Target: a formation energy of -1.57 eV/atom, within 0.09 eV/atom, among 10 crystals that contain vanadium. Method: PBEsol in VASP, one candidate per run.

The table below summarises the mean nearest-neighbour distance for each candidate, taken from earlier calculations.

| candidate | structure | mean nearest-neighbour distance (Å) |
|---|---|---|
| K2VAgSe4 | Fddd | 2.59 |
| Ti3V5Cr16 | P-43m | 2.49 |
| NbVCr2O8 | Pmmm | 1.93 |
| HfTiVWO8 | P2 | 1.94 |
| VZn2Ge | P4/mmm | 2.63 |
| Ti2TaVSi4 | Pmm2 | 2.55 |
| V3Si | Pm-3n | 2.39 |
| ZrVGe4 | F222 | 2.64 |
| TiVN2 | R-3m | 2.06 |
| Hf2VC3 | I4/mmm | 2.15 |

Earlier results for crystals that contain vanadium show that those with a larger mean nearest-neighbour distance mostly have a higher formation energy. This guides the choice of the next candidate. We start with ZrVGe4. Its formation energy comes out as -0.39 eV/atom. Because the last result exceeds the target, V3Si is taken next for its smaller mean nearest-neighbour distance of 2.39 Å. Its result is -0.52 eV/atom. Since the value is too high, the next crystal should have a smaller mean nearest-neighbour distance. The choice is TiVN2, at 2.06 Å, and it yields -1.58 eV/atom. This crystal is the one that was looked for, so the search ends here.